We are looking among 8 films that contain tantalum for one with a maximum atomic spin moment of 2.64 μB, give or take 0.05 μB. Candidates are calculated one by one with r2SCAN in the unnamed code. We already have the density of states near the Fermi level of every candidate from earlier calculations. The table sums it up.

| candidate | crystal structure | film | DOS within 0.2 eV of the Fermi level (states/eV per atom) |
|---|---|---|---|
| Ta5V3Pd(100) | – | 10 Å, V at the surface | 1.105 |
| TiTa3NbC5(100) | – | 9 Å, Ti at the surface | 0.277 |
| TaFe2MoSi4(001) | – | 9 Å, Ta at the surface | 0.570 |
| Ta9Fe2(111) | – | 10 Å, Fe at the surface | 1.277 |
| TaAlCo2(110) | Heusler | 4.2 Å | 0.805 |
| Ta10CoRuMo8(110) | – | 9 Å, Ru at the surface | 0.673 |
| Ta5CoMo4(110) | P4/mmm | 6.8 Å | 0.896 |
| Ta2NbV2Si2Ge2(001) | – | 13 Å, V at the surface | 0.737 |

For films that contain tantalum, earlier results point to a trend: the density of states near the Fermi level and the maximum atomic spin moment mostly rise together. So a higher density of states near the Fermi level suggests a larger maximum atomic spin moment, and we pick accordingly.

First up is Ta2NbV2Si2Ge2(001), with a maximum atomic spin moment of 1.68 μB. We fell short, so the next pick has a higher density of states near the Fermi level. That is Ta9Fe2(111), with 1.277 states/eV per atom, giving 2.64 μB. This one is within tolerance: Ta9Fe2(111) comes out at 2.64 μB against a target of 2.64 μB, found in two runs.